# Search among crystals of space group C222 for a target minimum optical phonon frequency

The aim is to find, among 15 crystals of space group C222, one with a minimum optical phonon frequency of 38 cm⁻¹ ± 4 cm⁻¹. Candidates are calculated one by one with PET-OMat-S in UPET 0.3.1.

Earlier calculations give the bulk modulus for each candidate. These values are listed below.

| candidate | bulk modulus (GPa) |
|---|---|
| ZrHf3O8 | 182.7 |
| CoAuSn8 | 50.6 |
| Al8Cu3Pt | 102.1 |
| NiCu2Ir2Ru3 | 241.2 |
| Mg3Te2Se | 41.9 |
| Ta3Si4As2 | 162.5 |
| Al6AsP5 | 80.0 |
| Zr3TaSi8 | 131.3 |
| Hf3NbSi8 | 142.9 |
| GaInSb2 | 47.5 |
| Ga6AsP5 | 72.6 |
| Hf3TaSi8 | 146.1 |
| Hf3VSi8 | 141.8 |
| PdPtSn8 | 50.0 |
| WMo2Si6 | 202.8 |

Earlier results for crystals of space group C222 show that those with a higher bulk modulus mostly have a higher minimum optical phonon frequency. This guides the choice.

First candidate: Ga6AsP5. Result: 86 cm⁻¹. To bring the value down, a crystal with a lower bulk modulus is chosen. This is Mg3Te2Se (41.9 GPa), which gives 35 cm⁻¹. This crystal is the one that was looked for.